# Search among crystals of space group Pmmm that contain tin for a target volume per atom

Aim of this series: pick out, from 10 crystals of space group Pmmm that contain tin, a crystal with a volume per atom of 21.27 Å³ within 0.50 Å³, calculating one candidate at a time with PBE in VASP 6.6.1. The table gives the known mean atomic mass of every candidate.

| candidate | mean atomic mass (u) |
|---|---|
| TaSnBr | 127 |
| Sn2Bi3O3 | 114 |
| RbPrSn | 115 |
| Sn5As3 | 102 |
| SnTe | 123 |
| Ge3SnSe4 | 82 |
| SnO3 | 42 |
| Zn2SnN2 | 55 |
| Hf3SnS4 | 98 |
| Ge5Sn | 80 |

For crystals of space group Pmmm that contain tin, earlier results showed mean atomic mass and volume per atom rising together: where the mean atomic mass was higher, the volume per atom was mostly larger as well. The candidates were chosen accordingly. Run 1 was on Zn2SnN2. The volume per atom came to 19.24 Å³. Since the value was too low, the next candidate needed a higher mean atomic mass. Ge5Sn, at 80 u, was run and gave 21.21 Å³. That matched the target of 21.27 Å³ within the tolerance, and the search among crystals stopped here.